**Crystals of three elements: search by formation energy**

The goal is to find, among 9 crystals of three elements, one with a formation energy of -0.35 eV/atom ± 0.06 eV/atom. Each candidate is calculated with r2SCAN in VASP.

For each candidate, the mean nearest-neighbour distance is already known from previous calculations:

```
candidate              mean nearest-neighbour distance (Å)
Sn2OF2 (P4_2/nmc)                                    2.228
FeCoNi (I4mm)                                        2.462
Zn3Te2Se (C2/m)                                      2.671
Hf4CN2 (Cmme)                                        2.235
MgMoN2 (P3m1)                                        2.115
InNiBi (half-Heusler)                                2.765
Ta2Nb3As5 (C2/m)                                     2.597
Sm3InN (Pm-3m)                                       2.708
Pt6Si2Ge (Cmcm)                                      2.475
```

The choice of candidate follows a trend seen in earlier results for crystals of three elements: a larger mean nearest-neighbour distance mostly comes with a higher formation energy.

Starting with Pt6Si2Ge, we obtain a formation energy of -0.66 eV/atom. Below the target, so the search turns to a larger mean nearest-neighbour distance. Ta2Nb3As5, at 2.597 Å, yields -0.32 eV/atom. This is within tolerance: Ta2Nb3As5 gives -0.32 eV/atom for a target of -0.35 eV/atom, after two runs.